Runs at different values of the thickness of a hydrogen-capped film with (110) faces were performed with non-SCC DFTB+LJ in DFTB+ 25.1 in order to bring the band gap of C (diamond) to 7.846 eV, within 0.050 eV. Runs are possible at 3.8, 8.8, 13.8 and 18.9 Å only, and no other settings were considered.

The first calculation, at 8.8 Å, gives 8.202 eV.

A second run is required because the first value lies above the target and a single point does not indicate the direction. At 18.9 Å, 7.722 eV is obtained.

Since the results at 8.8 Å and 18.9 Å bracket the target, an intermediate setting, 13.8 Å, is chosen. It yields 7.842 eV.

The target of 7.846 eV is met at 13.8 Å, where 7.842 eV is obtained.